Among 10 crystals of space group P-31m, we looked for one with a density of 8.3 g/cm³, allowing 0.5 g/cm³, and evaluated the candidates one by one with r2SCAN in the unnamed code. The mean atomic mass, already known for every candidate, is listed below.

| candidate | mean atomic mass (u) |
|---|---|
| Ni2Ir7 | 163 |
| Ag2Au7 | 177 |
| CaZn5Te6 | 94 |
| Mn2ZnO6 | 30 |
| CaRu2O6 | 38 |
| Mo2N | 69 |
| BaNb2O6 | 47 |
| Ti6NO2 | 37 |
| Nb2N | 67 |
| SrBi2O6 | 67 |

The choice is guided by earlier results for crystals of space group P-31m, in which a higher mean atomic mass mostly came with a higher density.

1. The search began with Mo2N, with a result of 9.4 g/cm³.
2. Too high, so a lower mean atomic mass was needed next. Nb2N, with a mean atomic mass of 67 u, yields 8.2 g/cm³.

This lies within the tolerance around the target of 8.3 g/cm³, so this crystal is the one sought, found after two runs.